The hunt through films that contain germanium for a given ionisation energy

Among 11 films that contain germanium, we look for one whose ionisation energy is 7.966 eV, give or take 0.100 eV, using PBEsol in VASP 6.6.1 to calculate one candidate after another.

The following table lists the band gap of the candidates, known from earlier calculations.

| candidate | crystal structure | film | band gap (eV) |
|---|---|---|---|
| HfGeO4(100) | Cmmm | 13.0 Å | 1.133 |
| Li2ZnGeO4(010) | C2/m | 4.4 Å | 1.665 |
| ZnGeO3(11-20) | R3c | 10.1 Å | 1.127 |
| SiGeO4(001) | P2_1/c | 9.4 Å | 2.595 |
| Si2GeSn(11-20) | R3m | 8.1 Å, H-capped | 1.028 |
| MgGeO3(100) | Pnma | 7.7 Å | 2.030 |
| TiGeO4(001) | P-42_1m | 5.9 Å | 2.850 |
| Ge2SnS3(11-20) | P3m1 | 5.8 Å | 0.466 |
| GeTe2O6(010) | P2_1/c | 10.3 Å | 2.527 |
| Si3Ge(110) | Cmcm | 6.3 Å, H-capped | 1.285 |
| BeGeAsP(11-20) | R3m | 7.5 Å | 0.260 |

A pattern from earlier results for films that contain germanium helps here: those whose band gap is larger mostly have an ionisation energy that is higher. The first candidate is BeGeAsP(11-20), with an ionisation energy of 5.107 eV. The value falls short, which calls for a larger band gap. Next comes MgGeO3(100), with 2.030 eV, and it yields 6.526 eV. The result lies below the target. We move to a crystal with a larger band gap, TiGeO4(001) (2.850 eV), and get 7.947 eV. The value lies within the tolerance, which makes this crystal the answer to the search.